We look for the biaxial strain in the (010) plane that gives Ga2B3N5 (Cm) a mean nearest-neighbour distance of 1.632 Å, within 0.002 Å, using r2SCAN calculations in VASP. Runs can only be set up at the following settings: -1.5, -0.75, 0, +0.75 and +1.5 %.

We start at 0 % and obtain 1.639 Å. So far the result is too high, and it is known that stretching a crystal usually moves its atoms apart. The search therefore continues with −0.75 % and obtains 1.631 Å. With this, the result is within the tolerance and we stop after two runs. For exactly 1.632 Å, interpolation between the runs gives a setting of about −0.656 %.